At what biaxial strain in the (001) plane does the volume per atom of TaNb3As2P2 (Cm) reach 16.84 Å³, to within 0.02 Å³? We answer this with calculations using r2SCAN in VASP. Calculations can only be run at the following settings: 0, +0.75, +1.5 and +2.25 %.

The first calculation is made at +2.25 % and gives 17.15 Å³. At this stage the value is too high. We know that stretching a crystal usually gives it more volume, so we move to +1.5 % and obtain 17.00 Å³. A straight line through the last two runs reaches the target at about +0.70 %. The nearest available setting is +0.75 %, which gives 16.84 Å³. This is within the tolerance, so the search stops here.

For reference, all of the runs are collected in the following table in the order they were made.

| strain (%) | volume per atom (Å³) |
|---|---|
| 2.25 | 17.15 |
| 1.5 | 17.00 |
| 0.75 | 16.84 |